The question is which of 17 tellurium interstitials in crystals that contain tellurium has a defect formation energy of 1.597 eV, within 0.060 eV. The defect formation energy is calculated for one candidate at a time with PBEsol in VASP 6.6.1.

From earlier calculations, the maximum shifts of a host atom of the candidates are as follows.

```
candidate,crystal structure,defect,max. shift of a host atom (Å)
PtTe,R-3m,"Te interstitial, cell of 29 atoms",2.20
NaSbTe2,R-3m,"Te interstitial, cell of 29 atoms",1.13
ZnTe,P6_3mc,"Te interstitial, cell of 37 atoms",1.32
ZnCdTe2,I-42d,"Te interstitial, cell of 33 atoms",1.37
Al2TeC,R3m,"Te interstitial, cell of 29 atoms",1.85
Cd6TeSe2S3,Cm,"Te interstitial, cell of 37 atoms",1.62
ZnHg2Te2Se,Imm2,"Te interstitial, cell of 31 atoms",2.89
Cd2TeSe,P-4m2,"Te interstitial, cell of 33 atoms",1.44
CdHg2Te2Se,P3m1,"Te interstitial, cell of 25 atoms",1.38
ReTeS,F-43m,"Te interstitial, cell of 25 atoms",1.33
MgCdTe2,P-4m2,"Te interstitial, cell of 33 atoms",1.43
Sn3Te2Se,P-3m1,"Te interstitial, cell of 25 atoms",0.81
Ba2ZrTe2S2,I4/mmm,"Te interstitial, cell of 36 atoms",1.35
Sr2Li2TeC,Pmn2_1,"Te interstitial, cell of 25 atoms",1.55
Zn2BeHgTe4,Pm,"Te interstitial, cell of 33 atoms",1.47
MgCd3Te2Se2,Pm,"Te interstitial, cell of 33 atoms",1.43
TeSe5,C2,"Te interstitial, cell of 37 atoms",1.77
```

For tellurium interstitials in crystals that contain tellurium, earlier results point to a link: a larger maximum shift of a host atom usually comes with a lower defect formation energy. The search uses this as a guide.

A first calculation, for the Te interstitial in Ba2ZrTe2S2, yields a defect formation energy of 1.180 eV. Too low. Next comes the Te interstitial in NaSbTe2, whose maximum shift of a host atom is smaller, at 1.13 Å, and its result is 1.631 eV. Here the search stops, since this crystal meets the target within the tolerance.